The question here is at which shear strain between [001] and [110] the band gap of NaNbO3 (P4mm) reaches 1.97 eV, within 0.01 eV. We answer it with PBEsol calculations in VASP 6.6.1. We were able to run the calculations at 0, +1.8, +3.6 and +5.4 %, and at no other settings.

We begin at 0 %, which yields 1.69 eV. The starting setting was at one end of the range, and the value it produced is too low. This leaves only settings on one side to try. We therefore continue with +1.8 %, which yields 1.87 eV. Drawing a straight line through the two most recent points gives roughly +2.8 % for the target. The closest setting we can use is +3.6 %, and it yields 1.92 eV. Based on a linear estimate through the last two runs, the target should lie at about +5.4 %. At +5.4 %, the nearest available setting, the result is 1.96 eV. The search is therefore complete after four runs.